### Choice of thickness of a film with (001) faces for a target ionisation energy of LuN (rock salt)

Target: an ionisation energy of 3.270 eV for LuN (rock salt), within 0.005 eV. The thickness of a film with (001) faces is varied, and each run is calculated with PBE in Quantum ESPRESSO. Only the settings 4.7, 7.1, 9.5 and 11.8 Å are accessible to the calculations.

At 11.8 Å, the first run yields 3.307 eV. With the value of the first run too high at the extreme setting, the search can proceed in one direction only. It continues with 9.5 Å, giving 3.268 eV. This is within tolerance of the target, 3.270 eV, and the search ends after two runs.